Finding the share of As replaced by P that gives AlGaIn2As4 (P-42m) a wanted formation energy

We want the formation energy of AlGaIn2As4 (P-42m) to be -0.233 eV/atom, within 0.003 eV/atom, and vary the share of As replaced by P to get there. The calculations use PBEsol+D3(BJ) in GPAW. The available settings are 0, 25, 50, 75 and 100 %. Runs at other values are not possible.

A first calculation at 25 % gives -0.224 eV/atom. The value is above the target. With a single point the direction is not yet known, so we try 75 % next and get -0.260 eV/atom.

The runs at 25 % and 75 % lie on either side of the target. We choose 50 % between them and obtain -0.240 eV/atom. No available setting meets the tolerance. The target -0.233 eV/atom falls between the results of the neighbouring settings 25 % and 50 %. Of these, 50 % comes closest, at -0.240 eV/atom. Drawing a straight line between the two results, the target would be reached at about 39 %.